We look for a crystal with an ionisation energy of 4.8 eV, give or take 0.1 eV, among 13 films that contain gallium. The calculations use LAK in VASP 6.6.1 and are done for one candidate at a time. The crystal structures used here had been relaxed beforehand with r2SCAN.

From earlier calculations we already know the band gap of every candidate. These values are collected in the following table.

```
candidate,crystal structure,film,band gap (eV)
Al3GaBiAs3(11-20),R3m,10.3 Å,0.8
GaInAs2(11-20),P3m1,8.3 Å,1.7
AlGa2Sb2As(100),Imm2,8.6 Å,0.9
GaIn4As5(11-20),R3m,8.5 Å,1.4
GaIn2Sb3(010),Imm2,20.3 Å,0.6
Al4GaSb5(100),Imm2,8.7 Å,1.1
CaGaGeH(11-20),P3m1,8.3 Å,0.8
GaBP2(11-20),R3m,7.1 Å,1.2
GaAs(110),zinc blende,8.0 Å,1.5
Al2GaAs2P(11-20),P3m1,7.9 Å,1.7
GaAlN2(11-20),R3m,9.4 Å,2.6
GaSb(10-10),wurtzite,14.9 Å,0.7
SrGaSiH(11-20),P3m1,8.3 Å,0.8
```

Earlier calculations on films that contain gallium show that the ionisation energy mostly increases with the band gap. This rule, which we apply only to films that contain gallium, guides the choice.

The first candidate is GaInAs2(11-20), and its ionisation energy comes out as 5.4 eV. Too high. We therefore choose Al4GaSb5(100), whose band gap is smaller (1.1 eV), and find 5.0 eV. The result is above the target. The next candidate should have a smaller band gap, so we take AlGa2Sb2As(100) (0.9 eV) and obtain 4.9 eV. The result fits the target of 4.8 eV, so this is the crystal we wanted. In all, the search took three runs.